The aim is to find the share of S replaced by Br at which CdS (wurtzite) has a lattice parameter c of 6.991 Å (within 0.020 Å), using MACE-MPA-0 calculations carried out with MACE. At 0, 5.56, 12.5 and 25 %, and at no other setting, runs could be performed.

The first run, at 5.56 %, gives 6.921 Å. A second run at 0 % is needed, since the first value lies below the target and says nothing about the direction. It returns 6.878 Å. A straight line through the last two runs reaches the target at about 14.6 %. The nearest available setting is 12.5 %, which gives 6.987 Å. This lies within the tolerance, so the search ends here.